Among 13 crystals of three elements, we look for a Young's modulus of 209.60 GPa, give or take 2.00 GPa. The candidates are calculated one after another using MEAM in LAMMPS 22 Jul 2025. From earlier calculations we already know the volume per atom of each candidate:

| candidate | structure | volume per atom (Å³) |
|---|---|---|
| Fe2Co3Ni3 | P-4m2 | 11.288 |
| FeCoNi | C2/m | 11.323 |
| Fe2Co3Ni3 | Pmmm | 11.270 |
| MnCo2Ni | Pmm2 | 11.254 |
| FeCoNi | I4mm | 11.340 |
| MnCoNi2 | Pmmm | 11.318 |
| Fe4CoNi3 | P4mm | 11.445 |
| Fe2CoNi2 | P4/m | 11.376 |
| FeCoNi2 | Cmmm | 11.266 |
| MnFeCo6 | Fm-3m | 11.249 |
| FeCo2Ni | P3m1 | 11.225 |
| MnCo2Ni5 | Cmmm | 11.126 |
| MnFe2Co | P4mm | 11.637 |

In earlier results for crystals of three elements, volume per atom and Young's modulus mostly move in opposite directions: a larger volume per atom tends to mean a lower Young's modulus.

First up is MnFe2Co. Its Young's modulus is 172.42 GPa. Too low. We move to Fe4CoNi3, whose volume per atom is smaller at 11.445 Å³, and get 159.65 GPa. Against expectation, Fe4CoNi3 ends up further from the target. The volume per atom is only part of the picture, and the search continues. With the result below the target, the next choice is MnCo2Ni5, which has a smaller volume per atom of 11.126 Å³. Its result is 216.92 GPa. A linear estimate from the last two results points to a volume per atom near 11.167 Å³. Among those left, FeCo2Ni is closest with 11.225 Å³, and its result is 213.61 GPa. Linear estimate from the last two results: a volume per atom of about 11.345 Å³. The nearest remaining candidate is FeCoNi (I4mm), with 11.340 Å³, and it gives 187.91 GPa. The last two results, joined by a straight line, call for a volume per atom of about 11.243 Å³. We take MnFeCo6, the nearest remaining match at 11.249 Å³, and get 210.65 GPa. With this result within the tolerance, we have found our crystal after six runs in total.